Crystals of four elements: screening by mean nearest-neighbour distance

Which of these 11 crystals of four elements reaches a mean nearest-neighbour distance of 2.0495 Å within 0.0200 Å? Running them in turn with PET-OMAD-S in UPET.

Each candidate's mean atomic mass is already available. Here it is.

| candidate | structure | mean atomic mass (u) |
|---|---|---|
| AlGa2SbAs2 | I-4m2 | 73.0 |
| NbSi3Ge2C2 | Cmm2 | 43.3 |
| Si2SnPbC2 | Cm | 67.7 |
| CdHgAs2P2 | C222 | 87.5 |
| NbWCN | Pmm2 | 75.7 |
| CsGeI2Cl | Pmmm | 99.0 |
| AlGaPN | R3m | 35.4 |
| ZnHgSeS | R3m | 94.3 |
| Zn4Si3SnP8 | C2 | 44.5 |
| ZnHg3Se2S2 | Pmm2 | 111.2 |
| TaAl7Rh3W | P312 | 71.9 |

Earlier results on crystals of four elements: mean atomic mass and mean nearest-neighbour distance mostly rise together. A higher mean atomic mass usually means a larger mean nearest-neighbour distance. This guides which candidate to try.

First calculation, Si2SnPbC2: 2.0845 Å.

The value is too high. With a lower mean atomic mass of 44.5 u, Zn4Si3SnP8 is next and gives 2.2905 Å.

Result for Zn4Si3SnP8 went the wrong way. Mean atomic mass alone does not decide it. Continuing. Over target, so lower mean atomic mass next. Candidate AlGaPN, mean atomic mass 35.4 u. Result: 2.0576 Å.

So this crystal meets the target of 2.0495 Å. Search finished after three runs.